Which pressure gives the target maximum zone-centre phonon frequency without LO shift in BaSrTiSnO6 (Pmmm)

For BaSrTiSnO6 (Pmmm), the maximum zone-centre phonon frequency without LO shift is to be brought to 791 cm⁻¹ within 3 cm⁻¹ by choosing the pressure. Runs use rigid-ion Morse in LAMMPS. Calculations are limited to 0, 2.5, 5 and 7.5 GPa.

The search begins at 0 GPa, which gives 751 cm⁻¹. 2.5 GPa comes next and gives 771 cm⁻¹. The opening run, made at the end of the range, came out too low, which left only one direction to search.

Drawing a straight line through the last two results puts the target near 5.0 GPa. At 5 GPa, the nearest available, the value is 790 cm⁻¹. This lies close enough to the target of 791 cm⁻¹, and the search stops after three runs.